## Thickness of a film with (010) faces required for a target work function in InSe (Pnnm)

Target: a work function of 4.43 eV for InSe (Pnnm), within 0.01 eV. Variable: thickness of a film with (010) faces. Method: PBEsol in the unnamed plane-wave code. Runs are available only at 5.5, 11.1, 16.6 and 22.1 Å.

First run, at 16.6 Å: 4.32 eV.
The value is too low, and one run does not show the direction. A second run at 5.5 Å gives 4.60 eV.
Bracketed by 5.5 Å and 16.6 Å. The run at 11.1 Å gives 4.43 eV.
The result lies within tolerance. Total: three runs.